Matching a required band gap within a set of crystals of three elements

Which of 11 crystals of three elements reaches a band gap of 1.121 eV, within 0.200 eV, is settled by calculation. With G0W0@HSE06 in VASP 6.6.1, the candidates are treated one at a time. A word on the structures: they were relaxed with HSE06 before the calculations reported here.

The mean atomic mass is already known for all candidates. It is listed in the following table.

| candidate | mean atomic mass (u) |
|---|---|
| Ge4Te3Se (Cm) | 94.04 |
| AlAuSe2 (I-42d) | 95.47 |
| W3MoO12 (I4mm) | 52.47 |
| ZnGeAs2 (I-42d) | 71.96 |
| ZnSnAs2 (I-42d) | 83.48 |
| AgInTe2 (I-42d) | 119.47 |
| NbInO4 (P2/c) | 45.29 |
| InBN2 (R3m) | 38.41 |
| YAlO3 (cubic perovskite) | 32.78 |
| SnSiO4 (F-43m) | 35.13 |
| AlInP2 (P3m1) | 50.94 |

Earlier results for crystals of three elements show that those with a higher mean atomic mass mostly have a smaller band gap. This guides the choice of the next candidate. First we calculate NbInO4, which gives 5.367 eV. Since the value is too high, the next candidate is AlAuSe2, with a higher mean atomic mass of 95.47 u. Its result is 1.397 eV. To bring the value down, we move to a higher mean atomic mass and take AgInTe2, at 119.47 u. The calculation gives 1.092 eV. Its result lies within the tolerance of the target, so this is the crystal sought, found after three runs.